We seek the biaxial strain in the (001) plane at which Ge6Sn2TeSe7 (Pm) attains a mean nearest-neighbour distance of 2.633 Å, within 0.002 Å, using r2SCAN calculations in VASP 6.6.1. Calculations are, however, available only at -1.5, 0, +1.5 and +3 %, so the answer must be drawn from these settings alone.

The calculation at +3 % returns 2.680 Å. 0 % is the setting taken next. The reasoning is straightforward: the value is at present too high, and stretching a crystal usually moves its atoms apart. At 0 % the calculation gives 2.656 Å. The direction was correct and the distance insufficient. A run at −1.5 %, further along, gives 2.634 Å. This agrees with the target of 2.633 Å to within the tolerance, and the search ends after three runs.